This page records a search among 12 films that contain oxygen for an electron affinity of 3.35 eV (tolerance 0.10 eV). Each candidate was calculated individually with r2SCAN as implemented in the unnamed code.

Earlier calculations provide the band gap for every candidate, as given in the following table.

\begin{tabular}{lrrr}
\hline
candidate & crystal structure & film & band gap (eV) \\
\hline
LiNbO3(11-20) & R3c & 7.8 Å & 3.37 \\
ZrO2(100) & P4\_2/nmc & 9.0 Å & 3.49 \\
LaClO(100) & P4/nmm & 12.4 Å & 4.57 \\
ZrHfO4(001) & P-42\_1m & 12.9 Å & 4.15 \\
ZnMoO4(001) & P2/c & 4.9 Å & 3.68 \\
ScInCdO4(11-20) & R3m & 3.5 Å & 2.41 \\
TaVO5(100) & Pmn2\_1 & 7.5 Å & 2.33 \\
KBrO3(11-20) & R3m & 5.9 Å & 5.08 \\
NbGaO4(100) & I-4m2 & 5.7 Å & 2.26 \\
Li2NbBiO6(11-20) & R-3 & 5.3 Å & 1.70 \\
La5Bi5S2O18(001) & – & 10 Å, S at the surface & 0.72 \\
SrBiIO2(100) & Cmcm & 5.9 Å & 3.14 \\
\hline
\end{tabular}

Earlier results for films that contain oxygen show that those with a larger band gap mostly have a smaller electron affinity. This tendency guides the choice of the next candidate.

A first calculation on La5Bi5S2O18(001) yields 5.40 eV.

As the result exceeds the target, the search moves to a larger band gap. The next candidate, ScInCdO4(11-20) (2.41 eV), yields 3.82 eV.

The last two results define a straight line. It reaches the target at a band gap of about 2.91 eV. Among those left, SrBiIO2(100) is closest, at 3.14 eV, and gives 3.42 eV.

This crystal meets the target within the tolerance and is the one sought.